So we have 11 films that contain tin to pick from. Target surface energy: 0.443 J/m², tolerance 0.030 J/m². Calculations are MACE-MPA-0 in MACE, one crystal at a time.

Earlier calculations gave the mean nearest-neighbour distance for every candidate. The table lists them.

| candidate | crystal structure | film | mean nearest-neighbour distance (Å) |
|---|---|---|---|
| BaSn(001) | Cmcm | 9.5 Å | 3.2868 |
| AgSnBi(11-20) | R-3m | 9.0 Å | 2.8854 |
| Ni2CuSn(100) | Ama2 | 4.3 Å | 2.5342 |
| AuSn4(001) | Ccce | 9.8 Å | 2.8174 |
| Ni3Sn4(001) | C2/m | 15.0 Å | 2.5895 |
| ZnSnO3(0001) | R-3 | 18.7 Å | 2.0314 |
| CsKSnCl6(110) | F-43m | 11.1 Å | 2.6977 |
| Si3GeSnC3(11-20) | R3m | 5.0 Å | 1.9339 |
| NiPdSn4(101) | P4/mmm | 14.6 Å | 2.7297 |
| GeSnO4(010) | P2_1/c | 9.8 Å | 1.8917 |
| AuSn(10-10) | NiAs type | 15.3 Å | 2.8405 |

We look at earlier results for films that contain tin. Those with a larger mean nearest-neighbour distance mostly show a lower surface energy. So we choose with that in mind.

Start with Ni2CuSn(100). It comes out at 1.093 J/m².

Above target. Next is BaSn(001), whose mean nearest-neighbour distance is larger, at 3.2868 Å. We get 0.463 J/m².

Good. This is the crystal we wanted.